The question was at which pressure the lattice parameter a of Y2TaNbO8 (P2) reaches 5.03 Å, within 0.01 Å. I answered it with r2SCAN calculations in VASP. Keep in mind that the calculations can only be done at 0, 4, 8 and 12 GPa.

The run at 0 GPa came first, with 5.12 Å. With the current value too high, and given that pressure usually shortens the lattice parameters, the sensible next step was 4 GPa. It produced 5.09 Å. A linear estimate from the last two runs gives about 12.0 GPa. Running at 12 GPa, the nearest setting available, gave 5.03 Å. This lands close enough to the target of 5.03 Å, and the search ended after three runs.